A series of PBEsol calculations in Quantum ESPRESSO 7.5 was undertaken to establish the pressure at which the elastic constant C11 of C (diamond) lies within 3.00 GPa of 1076.20 GPa. Only the settings 0, 3, 6, 9 and 12 GPa are open to calculation in the present work.

The initial run was made at 0 GPa and produced 1070.19 GPa. The starting setting was the most extreme one available. Its value fell short of the target. Settings on the far side do not exist, so the search moved the other way. With 3 GPa, the value is 1085.38 GPa. No setting was found. The settings 0 GPa and 3 GPa are neighbours, and their results enclose the target of 1076.20 GPa, but each lies outside the tolerance. The result of 0 GPa, 1070.19 GPa, is the closer one. By linear interpolation, the target corresponds to approximately 1.2 GPa.